**Candidates among crystals that contain aluminium with a prescribed elastic constant C44**

A crystal with an elastic constant C44 of 119.58 GPa, to within 4.00 GPa, is to be found among 13 crystals that contain aluminium. Each candidate is calculated in turn with PET-OMat-S in UPET. Earlier calculations provide the volume per atom of every candidate. The values are shown below.

```
candidate	volume per atom (Å³)
AlMo3C2 (P6_3/mmc)	12.4
NaZn2AlTe4 (I-42m)	32.3
Al2In2SbAs3 (R3m)	28.0
AlGa2PN2 (P3m1)	14.3
TiNbAl2 (R-3m)	17.2
TiAlPt2 (P4/mmm)	15.1
GaAlSb2 (R3m)	30.1
Al5As4P (R3m)	23.0
AlTlAsP (P3m1)	25.8
Al5Co (R-3c)	14.6
Sc2AlN3 (I4/mmm)	10.7
Al3Ni4Cu (P4/mmm)	11.8
MnAl2 (P4/mmm)	16.0
```

A trend known from earlier results for crystals that contain aluminium was used: a larger volume per atom mostly goes with a lower elastic constant C44.

TiNbAl2 is calculated first. An elastic constant C44 of 24.36 GPa is obtained. With the result too low, Al3Ni4Cu is taken next, as its volume per atom of 11.8 Å³ is smaller. It gives 121.81 GPa. The target 119.58 GPa is thereby met, so this crystal was taken as the one looked for.